**Matching a wanted band gap among crystals that contain indium**

One by one, 8 crystals that contain indium can be calculated with PBE in the unnamed code. The question is which of them has a band gap of 1.524 eV, within 0.060 eV. From earlier calculations, the mean nearest-neighbour distance of each candidate is already known:

| candidate | mean nearest-neighbour distance (Å) |
|---|---|
| AlInAs2 (Ima2) | 2.5286 |
| In2PO5 (P-1) | 1.7862 |
| GaInO3 (R3c) | 1.9976 |
| In4AsPO10 (P1) | 1.8363 |
| In3Sn (Cmmm) | 3.3537 |
| YInN2 (P4/nmm) | 2.3069 |
| ScInO3 (R32) | 2.1146 |
| KInSe2 (I-42d) | 2.7921 |

A pattern from earlier results for crystals that contain indium helps here: those whose mean nearest-neighbour distance is larger mostly have a band gap that is smaller. Calculated first, In4AsPO10 yields a band gap of 1.794 eV. That is too high, so the next candidate should have a larger mean nearest-neighbour distance: GaInO3, at 1.9976 Å. It gives 1.487 eV. This is the crystal the search was looking for, found after two runs.